# Target transverse strain of W2Mo (Fmmm): determination of the strain along [100] under uniaxial stress

The strain along [100] under uniaxial stress is sought at which W2Mo (Fmmm) has a transverse strain of -0.4 % within 0.1 %. Each run is a PET-OMat-S calculation in UPET. Calculations are available only at -3, -1.5, +1.5 and +3 %.

The search begins at +3 %, giving -0.8 %. Because a crystal that is stretched in one direction usually shrinks across it, a value that is too low calls for a move to +1.5 %. That setting gives -0.4 %. This meets the target within the tolerance, and no further runs are needed.